Li2TiPbO4 (I-4m2): adjusting the pressure to reach a given density

The task is to find the pressure at which Li2TiPbO4 (I-4m2) has a density of 5.82 g/cm³, to within 0.01 g/cm³, using calculations with PBEsol in VASP. The calculations in this exercise can only be run at the following settings: 0, 2, 4 and 6 GPa.

Our first run is at 0 GPa, and it comes out at 5.63 g/cm³. Our current result is too low, and we know that pressure raises the density. This tells us which side of the range to search, and the next run, with 4 GPa, gives 5.82 g/cm³. Since the value now falls within the tolerance, no further runs are needed, and the search finishes after two runs.